Task: find the biaxial strain in the (0001) plane at which the volume per atom of CrMoS4 (P-6m2) reaches 16.85 Å³ within 0.05 Å³, using r2SCAN+rVV10 calculations in the unnamed code. The available settings are -1.2, 0, +1.2 and +2.4 %, and no others.

The first run, at 0 %, gives 17.17 Å³.

The current value is too high. As stretching a crystal usually gives it more volume, −1.2 % is the setting to try next. It gives 16.86 Å³.

The result is close enough to 16.85 Å³, so the search is complete after two runs.